**GaCuS2 (R-3m) with the share of Ga replaced by Al varied to match a required volume per atom**

The exercise asked at which share of Ga replaced by Al the volume per atom of GaCuS2 (R-3m) reached 18.064 Å³, within 0.030 Å³. Calculations with LDA+U in VASP 6.6.1 were used to answer it. Calculations were limited to the settings 0, 33.3, 66.7 and 100 %.

The first run, at 100 %, gave 17.841 Å³. With the first run at the end of the available range and its result too low, every remaining candidate lay on one side. We took 66.7 % next and obtained 18.047 Å³. This was within the tolerance of the target, and the search ended after two runs.